Target: a lattice parameter a of 6.2277 Å for Co3NiSi4 (R3), give or take 0.0008 Å. The setting to find is the share of Si replaced by Al. Calculations are done with r2SCAN in VASP. The available settings are 0, 6.25, 12.5 and 25 %. There are no runs at any other setting.

The first run is at 0 % and gives 6.2108 Å. Too low at an extreme setting means the search can only move one way. The next run uses 6.25 % and returns 6.2115 Å. Same direction, one step further: 12.5 %, with 6.2180 Å. A straight line through the last two runs reaches the target at about 21.8 %. The nearest available setting is 25 %, which gives 6.2276 Å. That meets the target of 6.2277 Å within the tolerance, which ends the search.